Using Quantum ESPRESSO with PBEsol, we change the strain along [001] under uniaxial stress for GaInN2 (P-4m2) until its elastic constant C12 lies within 0.8 GPa of 63.4 GPa. Runs can be done only at -2.4, -1.2, 0, +1.2 and +2.4 %.

A first calculation at 0 % yields 61.9 GPa. That is too low, and one run does not show which way to go, so a second run follows at +1.2 %: 58.1 GPa. The result moved in the wrong direction. Going to the other side, at −2.4 %, gives 69.8 GPa. Since the runs at −2.4 % and 0 % bracket the target, we try −1.2 % in between and get 66.1 GPa. No setting reaches the target 63.4 GPa within the tolerance. The target lies between the results for the neighbouring settings −1.2 % and 0 %, and the closer one is 0 % with 61.9 GPa. Linear interpolation puts the target at about −0.4 %.